# Which of the crystals of three elements has the wanted band gap

The question is which of 17 crystals of three elements has a band gap of 1.0 eV, within 0.2 eV. We calculate the band gap one candidate at a time, with PBEsol+D3(BJ) in SIESTA 5.4.2. The structures used here were not relaxed with the same method. They had been relaxed earlier with PBEsol.

The mean atomic mass is already known for each candidate, as listed below.

| candidate | structure | mean atomic mass (u) |
|---|---|---|
| AlGaO3 | C2/m | 28.94 |
| AlGaO3 | R3c | 28.94 |
| Mg3ZnO4 | C2/m | 25.29 |
| GaInSb2 | P3m1 | 107.02 |
| SrZnF4 | P4/mmm | 38.17 |
| LaBO3 | Pnma | 39.54 |
| Ca2PbF6 | P-3m1 | 44.59 |
| GaIn3O6 | R3 | 51.02 |
| Ga2BP3 | Imm2 | 40.53 |
| MgAl2C2 | P-3m1 | 20.46 |
| Ga2AsP | R3m | 61.34 |
| AlBAs2 | P-4m2 | 46.91 |
| GaIn2P3 | I-4m2 | 65.38 |
| NaBiS2 | I4_1/amd | 74.02 |
| Al2GaN3 | Cmc2_1 | 27.62 |
| Ga6As5N | P3m1 | 67.25 |
| GaIn2As3 | Cc | 87.35 |

For crystals of three elements, earlier results suggest that where the mean atomic mass is higher, the band gap is mostly smaller. That points us toward the next candidate. Our first choice is Al2GaN3. The result is 3.4 eV. Too high. The next candidate, Ga2AsP, has a higher mean atomic mass of 61.34 u and gives 1.1 eV. The calculation for Ga2AsP gives 1.1 eV, close enough to 1.0 eV, and we stop after two runs.